Task: among 15 crystals of three elements, find one with an elastic constant C13 of 93 GPa, within 6 GPa. I compute one candidate at a time, using PET-MAD-S 1.6 in UPET. The mean nearest-neighbour distance of every candidate is already known from earlier calculations. I list them here.

```
candidate  structure  mean nearest-neighbour distance (Å)
LiGaSe2        I-42d                                 2.45
CaP2C           R-3m                                 1.96
VInC2            R3m                                 1.95
Cd2Hg5Se7        R3m                                 2.67
ZrTaSi2         R-3m                                 2.59
TaNbN           P3m1                                 2.18
HfNb5N6        P-6m2                                 2.21
ZrAlN2          R-3m                                 2.13
HfMo5N6        P-6m2                                 2.17
Al4CuW        I4/mmm                                 2.58
Ba3Hf2Te7     I4/mmm                                 3.01
Y5GaN6          P3m1                                 2.25
Ba2AuN           R3m                                 2.92
Zr3Hf2N5        R-3m                                 2.27
MgHgSe2        P-6m2                                 2.62
```

For crystals of three elements, I know from earlier results that the elastic constant C13 is mostly lower when the mean nearest-neighbour distance is larger. I pick candidates accordingly. Starting with Al4CuW: 69 GPa. That is below the target. Next is LiGaSe2, with a smaller mean nearest-neighbour distance of 2.45 Å. Result: 32 GPa. The rule of thumb fails for LiGaSe2: its result moved away from the target. The mean nearest-neighbour distance alone is not enough. I continue. Since the value is too low, the next candidate should have a smaller mean nearest-neighbour distance. We chose ZrAlN2, with 2.13 Å, and found 96 GPa. This crystal meets the target. Done after three runs.